Goal: among 12 films that contain aluminium, find one with a band gap of 2.486 eV, within 0.030 eV. Band gap is calculated one candidate at a time with PBEsol in the unnamed code.

For each candidate, mean nearest-neighbour distance is already known from earlier calculations:

| candidate | crystal structure | film | mean nearest-neighbour distance (Å) |
|---|---|---|---|
| AlGaAsN(11-20) | P3m1 | 5.3 Å | 2.015 |
| Al2GaInN4(100) | I-4 | 9.1 Å | 1.870 |
| Al2B3SbN6(11-20) | – | 8 Å, Sb at the surface | 1.615 |
| Mn5Zn2Al3Co10(110) | – | 10 Å, Zn at the surface | 2.389 |
| Al4SbP3(11-20) | R3m | 8.0 Å | 2.377 |
| Al2GaInP4(11-20) | R3m | 5.9 Å | 2.363 |
| Al2In2PN3(010) | Cm | 5.3 Å | 1.967 |
| AlCoCu(110) | I4mm | 10.0 Å | 2.399 |
| YAlInN3(11-20) | P3m1 | 9.7 Å | 2.054 |
| Al2GaAsP2(010) | Imm2 | 5.9 Å | 2.366 |
| Al4Sb3As(11-20) | R3m | 6.4 Å | 2.580 |
| AlCoCu3(100) | – | 7 Å, Al at the surface | 2.463 |

Earlier results on films that contain aluminium show a trend: where mean nearest-neighbour distance is larger, band gap is mostly smaller. Candidates are chosen with this in mind. The first crystal calculated is YAlInN3(11-20), with a band gap of 0.520 eV. Result too low. Next candidate Al2B3SbN6(11-20), mean nearest-neighbour distance 1.615 Å, smaller than before. Result 2.501 eV. The result is close enough to 2.486 eV, so this crystal is the one. Search finished.